Among 17 crystals that contain copper, one with a volume per atom of 18.7 Å³, within 0.3 Å³, was searched for by calculating candidates one by one with PBE+U in VASP. For every candidate, the mean atomic mass is available beforehand, as listed below.

| candidate | mean atomic mass (u) |
|---|---|
| Nb2MnCu2O8 (C2/c) | 38.1 |
| VCu2OF4 (Cmcm) | 33.8 |
| CrCuP2O7 (C2) | 26.3 |
| Gd2Cu4Au2As5 (I4/mmm) | 102.9 |
| Li4FeCu3F12 (P-1) | 25.1 |
| Rb2MnCuF6 (Fm-3m) | 40.3 |
| Mn3GaCu3O8 (C2/m) | 36.9 |
| FeCuGe2O6 (C222) | 36.1 |
| GdCu5Ag (R-3m) | 83.3 |
| LuMn4Cu3O12 (Im-3) | 38.9 |
| MnCuF4 (Cmmm) | 32.4 |
| MnCu5F8 (R-3m) | 37.5 |
| Mn5CuF12 (Cmmm) | 31.5 |
| Gd3Ga8Cu3 (Immm) | 87.2 |
| VCuSiO4 (Cmcm) | 29.5 |
| CrCuAgF6 (P4_2nm) | 37.5 |
| Ti2CrCu6F18 (P-3m1) | 32.3 |

The choice of the next candidate was based on earlier results for crystals that contain copper, in which a higher mean atomic mass mostly accompanies a larger volume per atom. With Nb2MnCu2O8 as the first candidate, the volume per atom is 12.1 Å³. Being too low, the value calls for a higher mean atomic mass. For Gd2Cu4Au2As5, with 102.9 u, the result is 18.7 Å³. The search among crystals stopped here, with the sought crystal identified after two runs.